## The Fermi velocity of TiWN2 (P-6m2) as a function of biaxial strain in the (0001) plane

Using FLEUR with PBEsol+SOC, we search for the biaxial strain in the (0001) plane giving TiWN2 (P-6m2) a Fermi velocity of 2.61 ×10⁵ m/s, within 0.02 ×10⁵ m/s. Prior to these calculations, each structure was relaxed using PBEsol. Only the settings -1, 0, +1 and +2 % are available for runs.

The first run, at 0 %, gives 2.43 ×10⁵ m/s. Too low so far. To find the right direction, a second run at +1 % is made, giving 2.60 ×10⁵ m/s. With 2.60 ×10⁵ m/s at +1 %, the target of 2.61 ×10⁵ m/s is met after two runs.